### Biaxial strain in the (100) plane as a handle on the in-plane stress of Al4GaSb5 (Cm)

We look for the biaxial strain in the (100) plane that gives Al4GaSb5 (Cm) an in-plane stress of -2.5 GPa, within 0.2 GPa, using PET-OMat-S calculations in UPET. For this exercise, the available settings are limited to -2.4, -1.2, +1.2 and +2.4 %.

At +2.4 %, the first run gives 2.2 GPa. So far the result is too high, and it is known that more stretching needs more tensile stress. The search therefore continues with +1.2 % and obtains 1.1 GPa. The last two runs, joined by a straight line, point to about -2.7 %. At -2.4 %, the nearest setting available, the result is -2.5 GPa. With this, the result is within the tolerance and we stop after three runs.